This section searches 11 crystals of space group Cm for a crystal with an effective electron mass of 0.343 mₑ, to within 0.020 mₑ. Each candidate in turn is calculated in CP2K 2026.2 with PBE+D3(BJ). Relaxation of the crystal structures had been carried out with PBEsol before the present calculations. For every candidate the band gap is already known from earlier calculations. The table below collects these values.

\begin{tabular}{lr}
\hline
candidate & band gap (eV) \\
\hline
Cs4Si2As3P & 1.1 \\
Al4Ga2Sb3As3 & 0.4 \\
GaAlSb2 & 0.6 \\
MgZn3CdO5 & 0.8 \\
AlGaS3 & 1.3 \\
In2SiGeO7 & 2.5 \\
Al2GaIn2Sb5 & 0.4 \\
AlGaIn4P6 & 1.0 \\
Mg2Al3GaO8 & 3.4 \\
AlIn5As2P4 & 0.5 \\
Al3GaIn2N6 & 1.6 \\
\hline
\end{tabular}

Among crystals of space group Cm, a larger band gap has mostly gone together with a larger effective electron mass in earlier results, and the search makes use of this.

We begin with Al2GaIn2Sb5, which gives 0.030 mₑ. The result lies below the target. The next candidate therefore has a larger band gap, namely Al3GaIn2N6 at 1.6 eV, and gives 0.205 mₑ. According to a straight line through the two most recent results, the target corresponds to a band gap of about 2.5 eV. Of the crystals not yet calculated, In2SiGeO7, with 2.5 eV, lies nearest, and it gives 0.297 mₑ. Being too low, the value points to a larger band gap. Accordingly, Mg2Al3GaO8 (3.4 eV) is calculated next, giving 0.330 mₑ. The crystal sought is therefore this one, found within the tolerance of the target after four runs.